Screening of point defects in crystals that contain antimony for a target substitution energy

The question addressed is which of 13 point defects in crystals that contain antimony has a substitution energy of 1.07 eV, within 0.10 eV. The substitution energy is calculated one candidate at a time with PBEsol in GPAW.

Below, the candidates are listed together with their change in volume per atom, known from earlier calculations.

```
candidate     crystal structure                      defect  change in volume (%)
Al3SbAsP                   P3m1  Sn-doped, cell of 24 atoms                  2.78
In3Sb2As                   P3m1  Mg-doped, cell of 24 atoms                 -0.74
Al3SbAs2                   Imm2  Sn-doped, cell of 30 atoms                  0.01
Na2Mg2SbAs                 Pmma  Se-doped, cell of 24 atoms                 -0.88
Ga2InSb2As                 P3m1  Sn-doped, cell of 24 atoms                 -0.38
Al4SbAs3                  P-43m   P-doped, cell of 32 atoms                 -2.28
Bi2Sb2Te3Se3               C2/m   I-doped, cell of 30 atoms                  2.50
Al2Ga2SbAs3                Pmm2  Ge-doped, cell of 32 atoms                 -1.30
Cs3Sb2Cl9                  P321  As-doped, cell of 28 atoms                 -2.28
Nb6BiSb                    Pm-3  Cd-doped, cell of 32 atoms                  0.18
Ga3Sb2As                   Imm2  Si-doped, cell of 30 atoms                  0.23
GaAlSb2                     R3m  Zn-doped, cell of 28 atoms                 -0.60
AlGaSbAs                    R3m  Te-doped, cell of 28 atoms                  2.41
```

Earlier results for point defects in crystals that contain antimony show that those with a larger change in volume per atom mostly have a higher substitution energy. This trend is used to guide the choice of candidates.

A first calculation was made for Cd-doped Nb6BiSb, giving 2.40 eV. The last result lies above the target, which points to a crystal with a smaller change in volume per atom. P-doped Al4SbAs3, at -2.28 %, produces -1.11 eV. According to a straight line through the last two results, a change in volume per atom of about -0.75 % is needed. The nearest remaining candidate, Mg-doped In3Sb2As (-0.74 %), gave 0.02 eV. The value is too low. The search moves to a larger change in volume per atom. For Sn-doped Al3SbAs2, with 0.01 %, the result is 1.23 eV. The linear estimate based on the last two results is a change in volume per atom of about -0.09 %. Since Sn-doped Ga2InSb2As, with -0.38 %, comes nearest among the remaining candidates, it was chosen, and 0.43 eV was found. The search has been concluded without a match. On the basis of the results obtained so far and the rule used to guide the search, the wanted crystal is expected to have a change in volume per atom between -0.38 % and 0.01 %, but none of the untried candidates falls in that range. The closest result, 1.23 eV, was obtained for Sn-doped Al3SbAs2.